Among 13 films that contain silicon, we search for one with a work function of 3.164 eV, within 0.040 eV. Candidates are calculated one at a time with PBEsol in the unnamed plane-wave code.

Each candidate's mean nearest-neighbour distance, as obtained in earlier calculations, is given in the table.

\begin{tabular}{lrrr}
\hline
candidate & crystal structure & film & mean nearest-neighbour distance (Å) \\
\hline
CoNiSiGe(001) & P2\_1 & 4.5 Å & 2.32 \\
TiSi2(110) & Fddd & 6.2 Å & 2.40 \\
ZrSi(001) & Pnma & 7.9 Å & 2.55 \\
MgSc2Cu3Si3(10-10) & – & 11 Å, Mg at the surface & 2.53 \\
MoSi2(001) & – & 8 Å, Si at the surface & 2.52 \\
BaSi2(10-11) & P6/mmm & 8.7 Å & 2.71 \\
Ni4SiGe3(001) & – & 12 Å, Si at the surface & 2.30 \\
HfTiSi2(100) & Pmn2\_1 & 7.4 Å & 2.48 \\
PdSi(100) & Pnma & 13.9 Å & 2.41 \\
CoNiSi4(10-10) & R-3m & 6.5 Å & 2.27 \\
W3Si4Ge2(010) & C2/m & 9.2 Å & 2.54 \\
TiSiGe(010) & Fdd2 & 6.5 Å & 2.58 \\
NiPdSi4(11-20) & R-3m & 7.9 Å & 2.36 \\
\hline
\end{tabular}

For films that contain silicon, earlier results show that a larger mean nearest-neighbour distance mostly goes with a smaller work function, and the choice of candidates follows this. First, HfTiSi2(100) is calculated: 3.835 eV. The result is too high. Next is BaSi2(10-11), whose mean nearest-neighbour distance is larger (2.71 Å), giving 3.185 eV. The result is within tolerance, and the search ends with this crystal after two runs.